This section finds the biaxial strain in the (001) plane that gives Ta2O5 (Pmm2) a band gap of 1.85 eV. The tolerance is 0.01 eV. PBEsol calculations in VASP are used. Calculations can be done at 0, +1, +2 and +3 % only.

The search begins at 0 %, which gives 1.98 eV.

The first run used a setting at one end of the range. Its result was too high. Only settings on one side remain, so the next run uses +2 %. It gives 1.85 eV.

The target is met within the tolerance, and the search is complete.